## Finding the pressure that gives GeSnTe2S2 (Pm) the wanted lattice parameter a

Which pressure gives GeSnTe2S2 (Pm) a lattice parameter a of 5.85 Å, within 0.01 Å? Calculations with PBE+D3(BJ) in GPAW 26.7.0 settle this. We pick the answer from 0, 1.5, 4.5 and 6 GPa, because those are the only settings we can run.

The first run, at 0 GPa, gives 5.91 Å. The current value is too high. Physics tells us that pressure usually shortens the lattice parameters. On that basis we pick 4.5 GPa next and get 5.71 Å. A straight line through the last two points meets the target at roughly 1.4 GPa. At 1.5 GPa, the nearest setting, we get 5.85 Å. This lies within the tolerance, so the search stops here after three runs.

The following table collects the runs described above in the order in which they were carried out.

```
pressure (GPa)  a (Å)
0                5.91
4.5              5.71
1.5              5.85
```